**Tuning the ionisation energy of BeTe (wurtzite) by thickness of a film with (11-20) faces**

BeTe (wurtzite): which thickness of a film with (11-20) faces gives an ionisation energy of 5.542 eV, to within 0.030 eV? Calculations with PBE in VASP 6.6.1 should answer this. Calculations are limited to the settings 4, 8, 12 and 16 Å.

Run 1, at 16 Å, gives 5.223 eV.

A value below the target at the end of the range leaves only one direction open. The run with 12 Å comes next and gives 5.341 eV.

The change was in the right direction but too small. Continued to 8 Å, which gives 5.544 eV.

This is close enough to 5.542 eV, so the search ends here, after three runs.